Target: a band gap of 0.23 eV, within 0.02 eV. Candidates: 9 crystals that contain tellurium. Method: PBEsol in CP2K, one crystal per run. The formation energies of the candidates, known from earlier calculations, are as follows:

```
candidate    structure  formation energy (eV/atom)
AlCoTeSe          P3m1                     -0.1014
CuAsTe2           R-3m                      0.0295
ZrTe         NiAs type                     -0.8781
KHgTe             C2/m                     -0.5898
Cd2Pb3Te2S3        R3m                     -0.4364
RbPTeH2O3           Cm                     -1.4268
InAuTe2           P3m1                     -0.0892
SnPb4Te5        I4/mmm                     -0.3684
BiSbTe2S            Cm                     -0.1990
```

Among crystals that contain tellurium, a higher formation energy has mostly gone with a smaller band gap in earlier results, and this guides which candidate to try next.

The first candidate is InAuTe2, and its band gap comes out at 0.00 eV. Too low. We move to a crystal with a lower formation energy, namely BiSbTe2S (-0.1990 eV/atom), which gives 0.24 eV. This crystal falls within the tolerance of the target, so the search ends with it.